# Adjusting strain along [001] under uniaxial stress to reach a target volume per atom in NbAs (I4_1md)

At which strain along [001] under uniaxial stress does NbAs (I4_1md) have a volume per atom of 17.964 Å³, to within 0.010 Å³? Calculations with TPSS in VASP 6.6.1 are used to answer this. At present, the calculations can be carried out at 0, +1.2, +2.4 and +3.6 % only.

The search begins at 0 %, which gives 17.688 Å³. At present the value is too low. Physics tells us that stretching a crystal usually gives it more volume, so +2.4 % comes next. Its result is 17.877 Å³.

Next, +3.6 % is chosen as the setting nearest to +3.5 %, where a straight line through the last two runs meets the target. It gives 17.971 Å³. This lies within the tolerance, so the search ends here.

For reference, all runs carried out so far are collected here in the order they were made.

| strain (%) | volume per atom (Å³) |
|---|---|
| 0 | 17.688 |
| 2.4 | 17.877 |
| 3.6 | 17.971 |